Looking through crystals of four elements for the right shear modulus

Which of 15 crystals of four elements has a shear modulus of 71.6 GPa, to within 4.0 GPa? We calculate the shear modulus for one candidate at a time, using PET-OMat-S in UPET 0.3.1. Earlier calculations provide the following values of the volume per atom for the candidates.

```
candidate     structure  volume per atom (Å³)
HfNi3Si3Ge           Pm                13.779
IrRu7Si6Ge2          Pm                14.024
NiPd2PtGe2        P-6m2                14.753
NiPd3Pt2Si3        Amm2                14.011
Zn4TeSeS2            P1                23.240
CrCd2FePt2          R3m                20.586
Co2NiCu11Pt2     I4/mmm                12.186
YSc2GaN4         I4/mmm                12.082
Al7Ni2Cu3Ru2       P4mm                13.010
Li2La2Si2Pb      Cmc2_1                23.360
Zr2Hf2CN3         P-6m2                12.722
NaNbCrS4           P2/m                20.878
Cu6TeSCl2            C2                18.428
FeNi2TeO6            R3                11.017
Sr2FeSO6          Fm-3m                11.275
```

In earlier results for crystals of four elements, the volume per atom and the shear modulus mostly move in opposite directions, with a larger volume per atom going with a lower shear modulus. This tells us which candidate to pick. First, Cu6TeSCl2: the calculation gives 14.8 GPa. We are below the target, so we go to FeNi2TeO6, whose volume per atom is smaller at 11.017 Å³. This gives 72.4 GPa. This is within the tolerance, so this crystal is the one we were looking for.